Which of these 11 crystals that contain indium has a density of states near the Fermi level of 0.345 states/eV per atom, within 0.020 states/eV per atom? The density of states near the Fermi level is calculated for one candidate at a time with r2SCAN in the unnamed plane-wave code.

For reference, the table below gives the mean nearest-neighbour distance of the candidates, taken from earlier calculations.

| candidate | structure | mean nearest-neighbour distance (Å) |
|---|---|---|
| LuYIn2 | Heusler | 3.215 |
| InNi2Cu | P4/mmm | 2.604 |
| LiIn2Ge | Heusler | 3.055 |
| InCuO2 | P3m1 | 2.062 |
| InAgAu2Sn2 | Immm | 2.852 |
| InBAs2 | R3m | 2.231 |
| InSb | rock salt | 3.045 |
| Ga2InAs2N | P3m1 | 2.296 |
| In3Ni2Ag | Cmmm | 2.656 |
| InSnBi | I4mm | 3.308 |
| In4Ag3 | I4/mmm | 3.007 |

Earlier results for crystals that contain indium show that those with a larger mean nearest-neighbour distance mostly have a higher density of states near the Fermi level. We use this to choose the next candidate.

For LuYIn2, the first candidate, the calculation gives 0.532 states/eV per atom.

Since the result is too high, we turn to InAgAu2Sn2, which has a smaller mean nearest-neighbour distance (2.852 Å). It gives 0.390 states/eV per atom.

By a linear estimate, the target needs a mean nearest-neighbour distance of about 2.737 Å. Among the remaining crystals, In3Ni2Ag is closest at 2.656 Å. Its result is 0.482 states/eV per atom.

In3Ni2Ag went the wrong way, which shows that the mean nearest-neighbour distance alone does not settle it. Since the result is too high, we turn to Ga2InAs2N, which has a smaller mean nearest-neighbour distance (2.296 Å). It gives 0.124 states/eV per atom.

Drawing a straight line through the last two results, the target should lie near a mean nearest-neighbour distance of 2.518 Å. The closest remaining candidate is InNi2Cu (2.604 Å), which gave 0.351 states/eV per atom.

This is the one. No further candidates are needed.